### Looking through crystals that contain molybdenum for the target transverse speed of sound

We go through 12 crystals that contain molybdenum one at a time, computing the transverse speed of sound with PET-OMat-S in UPET 0.3.1, until one lands within 0.07 km/s of 2.39 km/s. Each candidate comes with a known mean atomic mass, as follows:

\begin{tabular}{lrr}
\hline
candidate & structure & mean atomic mass (u) \\
\hline
W2MoSi6 & C222 & 70 \\
Mo3B & Cmcm & 75 \\
TaAlW5Mo & R3m & 153 \\
TaNbMo2P4 & Imm2 & 74 \\
TaNbCo12Mo2 & P-6m2 & 73 \\
TaW2Mo & Cmm2 & 161 \\
AlMo3 & Fm-3m & 79 \\
ReMoO6 & P4/mmm & 47 \\
RuMoSiGe & Pmm2 & 74 \\
Mo6As5P & P-62m & 82 \\
W2MoSi6 & Immm & 70 \\
Ti3Al8Mo & Imm2 & 38 \\
\hline
\end{tabular}

Within crystals that contain molybdenum, earlier results show that a higher mean atomic mass mostly means a lower transverse speed of sound. The search relies on this rule for these crystals only.

Mo6As5P goes first, with a transverse speed of sound of 3.66 km/s. Above target, so a higher mean atomic mass is next: TaAlW5Mo (153 u) gives 2.41 km/s. The result meets the target of 2.39 km/s, so this crystal is the answer.